To see where the volume per atom of FeCu2Sn (Amm2) comes to 13.89 Å³ within 0.03 Å³, I varied the pressure and calculated each case with PBE in VASP. Any run I do has to be at one of 0, 2, 4 and 6 GPa, as no other settings are possible.

At 6 GPa, the first result was 13.69 Å³. The value so far was too low. Since pressure lowers the volume per atom, I knew which side to go to, and the next run at 2 GPa gave 14.13 Å³. From a linear estimate based on the last two results, the target should lie near 4.2 GPa. I ran the closest available setting, 4 GPa, and got 13.90 Å³. This is close enough to 13.89 Å³, and the search ended with that run.